We want to find the biaxial strain in the (10-10) plane at which Ti4Al2CN (P-3m1) has a density of 4.49 g/cm³, within 0.01 g/cm³. The runs are done with PET-OMAD-S in UPET 0.3.1. Keep in mind that calculations are available only at -3.6, -2.4, -1.2 and 0 %, so the answer has to be one of these settings.

Starting at 0 %, we find 4.26 g/cm³. So far the result is too low. Recall that stretching a crystal usually lowers its density. Following that, we try −1.2 % next and obtain 4.33 g/cm³.

A straight line through the last two runs reaches the target at about −3.9 %. The nearest available setting is −3.6 %, which gives 4.49 g/cm³. That is close enough to the target of 4.49 g/cm³, and the search ends after three runs.

Below, the runs described above are listed in the order in which they were carried out.

| strain (%) | density (g/cm³) |
|---|---|
| 0 | 4.26 |
| −1.2 | 4.33 |
| −3.6 | 4.49 |